At what pressure is the minimum direct gap of Al3B5N8 (Pmm2) equal to 4.060 eV, within 0.020 eV? HSE06@PBE calculations in GPAW give the answer. All geometries come from an earlier relaxation with rev-vdW-DF2. Runs are possible only at the following settings: 0, 2, 4 and 8 GPa.

Starting at 8 GPa gives 3.933 eV. Starting at the extreme setting left a value that is too low. Every remaining setting lies on one side. The next run uses 4 GPa and gives 3.990 eV. A straight line through the two latest runs points to about -0.9 GPa. The run at 0 GPa, closest to it, gives 4.306 eV. Since the target falls between 0 GPa and 4 GPa, a run at 2 GPa follows. It gives 4.098 eV. Between 2 GPa and 4 GPa the result crosses 4.060 eV, yet neither setting lands within the tolerance. No setting in between is available. The nearest result is 4.098 eV, from 2 GPa. Interpolating linearly gives about 2.7 GPa.